Which biaxial strain in the (11-20) plane gives BP (wurtzite) a maximum zone-centre phonon frequency without LO shift of 809 cm⁻¹, within 1 cm⁻¹? Calculations with r2SCAN in the unnamed code settle this. We can run the calculations only at 0, +0.75, +1.5 and +2.25 %.

We start at 0 % and get 815 cm⁻¹. We begin at the edge of the range and get a value that is too high. This leaves one direction open, so we continue with +1.5 % and obtain 804 cm⁻¹.

A straight line through the last two runs reaches the target at about +0.82 %. The nearest available setting is +0.75 %, which gives 810 cm⁻¹. This meets the target of 809 cm⁻¹ within the tolerance, which ends the search after three runs.